Which of 11 films that contain tin has an ionisation energy of 5.43 eV, within 0.10 eV? To find out, we run HSE06@PBE calculations in GPAW 26.7.0, one candidate per run. One thing to keep in mind is that the structures were relaxed beforehand with a different method, PBEsol. We can write down the band gap for each candidate, since earlier calculations already give it:

| candidate | crystal structure | film | band gap (eV) |
|---|---|---|---|
| CdGeSnO4(010) | – | 10 Å, Ge at the surface | 2.292 |
| Ge3Sn2O10(001) | – | 7 Å, Sn at the surface | 1.855 |
| HfSnS4(110) | – | 8 Å, S at the surface | 1.809 |
| GeSnO4(010) | P2_1/c | 7.4 Å | 2.508 |
| Cs2SnI4Br2(110) | Imm2 | 19.8 Å | 1.211 |
| SiSn(110) | zinc blende | 10.6 Å, H-capped | 1.610 |
| SnSeS(110) | Imma | 10.6 Å | 1.312 |
| Ge4SnTe5(010) | Cm | 8.4 Å | 0.833 |
| SnC(11-20) | wurtzite | 8.9 Å, H-capped | 3.038 |
| GeSnTeS(11-20) | R3m | 8.2 Å | 1.097 |
| SnS2(110) | I-42d | 12.2 Å | 2.582 |

We can lean on earlier results here. For films that contain tin, a larger band gap mostly comes with a higher ionisation energy.

First up is Ge4SnTe5(010), at 4.64 eV.

This undershoots. The search turns to SnSeS(110), whose band gap is larger at 1.312 eV. The result is 6.36 eV.

A straight line through the last two results puts the target at a band gap of about 1.053 eV. Of the candidates left, GeSnTeS(11-20) is nearest, at 1.097 eV, and gives 4.87 eV.

If the change between the last two results were linear, the target would sit at a band gap of about 1.178 eV. Among those left, Cs2SnI4Br2(110) is closest at 1.211 eV. It gives 6.26 eV.

So this is where the search ends up after four runs. From the results so far and the rule we used to steer it, the crystal we want should have a band gap between 1.097 eV and 1.211 eV, with 5.43 eV as the goal. None of the candidates we haven't tried yet falls inside that range. The closest result was for GeSnTeS(11-20), at 4.87 eV.